We screen 13 crystals that contain silicon for a density of 2.94 g/cm³, within 0.20 g/cm³, calculating one candidate after another with MACE-MPA-0 in MACE 0.3.16.

The table lists the known mean atomic mass of every candidate.

| candidate | structure | mean atomic mass (u) |
|---|---|---|
| Pd8SiGe3 | Pmm2 | 91.44 |
| Ni2IrSi6 | I4/mmm | 53.12 |
| SiGeSn | P3m1 | 73.14 |
| Ti2PtIrSi4 | Pm | 74.42 |
| VWMoSi6 | Fmm2 | 55.47 |
| NiPtSi2 | Pmn2_1 | 77.49 |
| HfTiSi3Ge | C2 | 63.87 |
| Si5Ge3 | Amm2 | 44.79 |
| Zr2VRu3Si3 | Amm2 | 68.98 |
| Si2C3 | R3m | 18.44 |
| Si5Ge2Sn2C | Cm | 53.51 |
| Ni3PtSi4 | P2_1 | 60.44 |
| Si3P4 | Fd-3m | 29.74 |

The choice is guided by earlier results for crystals that contain silicon: where the mean atomic mass is higher, the density is mostly higher as well.

The density of Zr2VRu3Si3, the first candidate, comes out as 7.49 g/cm³. Since the value exceeds the target, Si3P4 follows, with a lower mean atomic mass (29.74 u) and a result of 2.86 g/cm³. This lies within tolerance, so this crystal is the one sought.